Using VASP with PBEsol, we looked for the thickness of a film with (11-20) faces at which Ga2SbAs (R3m) attains an ionisation energy of 5.019 eV, accepting results within 0.020 eV. Runs are available at 4.2, 6.3, 8.3 and 10.4 Å and at no other settings.

The first run, at 6.3 Å, gives 4.813 eV. That falls short of the target. To find out which way the setting should move, we ran a second calculation at 4.2 Å, which gives 5.027 eV. This meets the target of 5.019 eV within the tolerance, which concludes the search.